Target band gap of GeSnSe2 (single layer) and the corresponding biaxial strain in its plane

For GeSnSe2 (single layer), the biaxial strain in its plane that brings the band gap to 0.90 eV within 0.02 eV was sought through calculations with PBEsol+SOC in VASP. The crystal structures had previously been relaxed with PBEsol. Calculations can be performed only at the following settings: 0, +1, +2 and +4 %.

The first run, at +2 %, gave 1.02 eV.

The result exceeds the target. Since one run cannot indicate the direction, a further run was made at +1 %, which yielded 0.89 eV.

The target of 0.90 eV was thus met within the tolerance, and no further runs were made.